A survey of crystals that contain hafnium for a prescribed maximum zone-centre phonon frequency without LO shift

Among 8 crystals that contain hafnium, a crystal is sought with a maximum zone-centre phonon frequency without LO shift of 576.5 cm⁻¹, within a tolerance of 5.0 cm⁻¹. The maximum zone-centre phonon frequency without LO shift of each candidate is calculated in turn with r2SCAN+D3(BJ), using VASP. The mean nearest-neighbour distance of each candidate is known from earlier calculations and is listed below.

```json
[
  {"candidate": "HfPtSe2S2 (P3m1)", "mean nearest-neighbour distance (Å)": 2.5069},
  {"candidate": "HfO2 (CdI2 type)", "mean nearest-neighbour distance (Å)": 2.0868},
  {"candidate": "HfTeSe (C2/m)", "mean nearest-neighbour distance (Å)": 2.7313},
  {"candidate": "HfTe2 (CdI2 type)", "mean nearest-neighbour distance (Å)": 2.8776},
  {"candidate": "HfS2 (CdI2 type)", "mean nearest-neighbour distance (Å)": 2.5341},
  {"candidate": "HfSe2 (CdI2 type)", "mean nearest-neighbour distance (Å)": 2.6621},
  {"candidate": "HfSnSe4 (P-3m1)", "mean nearest-neighbour distance (Å)": 2.6859},
  {"candidate": "ZrHfSe2S2 (P3m1)", "mean nearest-neighbour distance (Å)": 2.5907}
]
```

For crystals that contain hafnium, earlier results suggest that a larger mean nearest-neighbour distance usually accompanies a lower maximum zone-centre phonon frequency without LO shift, and the candidates are chosen with this in mind.

The first candidate is HfPtSe2S2, for which the maximum zone-centre phonon frequency without LO shift comes out as 325.2 cm⁻¹. This result is too low, so a crystal with a smaller mean nearest-neighbour distance is taken next: HfO2, with a mean nearest-neighbour distance of 2.0868 Å. It gives 575.8 cm⁻¹. This identifies the crystal sought, and the search concludes after two runs.